Pressure that gives Ge2TeS (P4/mmm) the wanted density

The goal is a density of 5.37 g/cm³ for Ge2TeS (P4/mmm), within 0.03 g/cm³. The setting varied is the pressure. Calculations use PBE in CP2K. Calculations are restricted to the settings 0, 1.5, 3 and 6 GPa.

The search starts at 0 GPa. The result is 5.24 g/cm³. The current value is too low. It is known that pressure raises the density. The search therefore moves to 1.5 GPa, which gives 5.38 g/cm³. The result matches the target of 5.37 g/cm³ within the tolerance. No further runs are needed.